## Identification of a crystal with a specified density of states near the Fermi level among crystals of space group R3m

The task was to find which of 8 crystals of space group R3m has a density of states near the Fermi level of 0.72 states/eV per atom, within 0.03 states/eV per atom. The density of states near the Fermi level was calculated for one candidate at a time with revPBE in FLEUR MaX-R8.1. All calculations used structures previously relaxed at the PBEsol level.

The candidates and their known mean atomic mass were as follows.

```
candidate  mean atomic mass (u)
ZrHfC                      93.9
TlSbPBr                   109.3
SrAg4SbP                   96.0
GePbCO                     77.0
ZrTiC                      50.4
Co2NiCu2                   60.7
ZrNbC                      65.4
ZrVC                       51.4
```

Previous results for crystals of space group R3m had shown that a higher mean atomic mass was mostly accompanied by a lower density of states near the Fermi level, and the next pick was based on this.

1. ZrNbC was calculated first. Its density of states near the Fermi level came out at 0.67 states/eV per atom.
2. Too low. The next candidate, ZrVC, had a lower mean atomic mass (51.4 u) and gave 0.82 states/eV per atom.
3. By linear estimate, the target corresponded to a mean atomic mass of about 60.7 u. Co2NiCu2 was the closest remaining match at 60.7 u and gave 0.74 states/eV per atom.

The result met the target of 0.72 states/eV per atom within the tolerance, so this was the crystal being sought.